Which of these 8 crystals that contain zinc has a bulk modulus of 49.13 GPa, within 4.00 GPa? I calculated the bulk modulus one candidate at a time with MACE-MPA-0+D3(BJ) in MACE. Earlier calculations give the mean nearest-neighbour distance of every candidate, listed below.

```
candidate	structure	mean nearest-neighbour distance (Å)
ScZn3InO6	R3m	2.012
Zn2CdHgSe3S	Pm	2.471
ZnBe3TeSe2S	Cm	2.234
MgZnSe2	R3m	2.494
Zn2Al2GaInO8	C2/m	1.965
Mg5Zn3Se8	R3m	2.674
MgZnIn4O8	F-43m	2.077
RbZnCl3	P6_3/mmc	2.671
```

Past results on crystals that contain zinc point one way. A larger mean nearest-neighbour distance usually comes with a lower bulk modulus, and that helps decide what to try. I started with ScZn3InO6, which gives a bulk modulus of 138.57 GPa. The result is above the target, so the next candidate should have a larger mean nearest-neighbour distance. MgZnSe2 has 2.494 Å and comes out at 56.42 GPa. Too high. Going to a larger mean nearest-neighbour distance, I picked RbZnCl3 (2.671 Å), which gives 21.40 GPa. Nothing found after three runs. The goal was 49.13 GPa, and the results point to a mean nearest-neighbour distance somewhere between 2.494 Å and 2.671 Å. No candidate left to try sits in that range. The nearest value came from MgZnSe2, with 56.42 GPa.